At which pressure does the mean nearest-neighbour distance of Ti2GeC (P6_3/mmc) come to 2.2483 Å, within a tolerance of 0.0020 Å? To answer this, a series of r2SCAN calculations was run in the unnamed code. Calculations are available only at 0, 3, 6, 9 and 12 GPa, so the answer can be given only in terms of these settings.

The first setting tried is 0 GPa, which gives 2.2746 Å. It is established that pressure usually brings the atoms closer together. As the value found up to this point is too high, the search continued at 6 GPa, where the calculation gave 2.2519 Å.

The direction was right but the step was too small, so the search moves on to 9 GPa, where the result is 2.2416 Å. The search ends without a setting that meets the tolerance. The target of 2.2483 Å lies between the results at the neighbouring settings 6 GPa and 9 GPa, yet neither comes close enough, the nearer being 6 GPa with 2.2519 Å. A straight line between the two results would reach the target at about 7.0 GPa.

The runs described above are collected in the table below, in the order in which they were carried out.

```
pressure (GPa)  mean nearest-neighbour distance (Å)
0                                            2.2746
6                                            2.2519
9                                            2.2416
```